At which biaxial strain in the (110) plane does the density of BN (zinc blende) reach 3.448 g/cm³, within 0.009 g/cm³? We answer this with PBEsol calculations in Quantum ESPRESSO. The accessible settings are restricted to 0, +1, +2 and +3 %.

The run at 0 % returns 3.511 g/cm³.

The value is too high. Since stretching a crystal usually lowers its density, the next setting is +1 %, which gives 3.450 g/cm³. This satisfies the tolerance, and the search is complete after two runs.